The search covers 12 crystals that contain scandium. For each candidate, GPAW 26.7.0 calculates the band gap with r2SCAN. The target is 3.48 eV, with a tolerance of 0.06 eV. The table below gives the known formation energy of each candidate. The values are taken from earlier calculations.

| candidate | structure | formation energy (eV/atom) |
|---|---|---|
| YScIn2N4 | P4mm | -0.97 |
| Y3Sc4N7 | Cm | -2.04 |
| ScCdCuO3 | P3m1 | -1.90 |
| Y3ScIn2N6 | Pmmm | -1.28 |
| LuScAl2O6 | I-42m | -3.42 |
| ScCu2 | I4/mmm | -0.27 |
| ScInCu2O4 | C2/m | -1.93 |
| YSc4N5 | I4/m | -2.11 |
| ScPbBiTe4 | I-4m2 | -0.60 |
| Sc2Ir | I4/mcm | -0.85 |
| Y6ScAlN8 | P2/m | -1.81 |
| YScN2 | P4/mmm | -2.00 |

In earlier results for crystals that contain scandium, the formation energy and the band gap mostly move in opposite directions. Candidates with a higher formation energy are therefore expected to have a smaller band gap. This guides the choice.

The search begins with YScN2, which gives a band gap of 0.44 eV.

Since the value is too low, the next crystal needs a lower formation energy. LuScAl2O6 has a formation energy of -3.42 eV/atom. Its calculated value is 3.45 eV.

This crystal is the one that was looked for. The search ends here.